For AlN (wurtzite), the minimum direct gap is to reach 3.679 eV, within 0.040 eV. The biaxial strain in the (0001) plane needed for this is found with PBEsol calculations in GPAW. Runs are available only at -2, -1, 0, +1 and +2 %.

A first run is made at 0 %. The result is 4.063 eV. This is too high. One run does not show which way to go. So a second run is made at −2 %. It gives 4.398 eV.

A straight line through the last two points crosses the target at about +2.3 %. The run at +2 %, the nearest setting, gives 3.656 eV. That is within the tolerance, so no further run is needed.

All runs described above are collected in the following table. They appear in the order of calculation.

```
strain (%)  minimum direct gap (eV)
0                             4.063
−2                            4.398
2                             3.656
```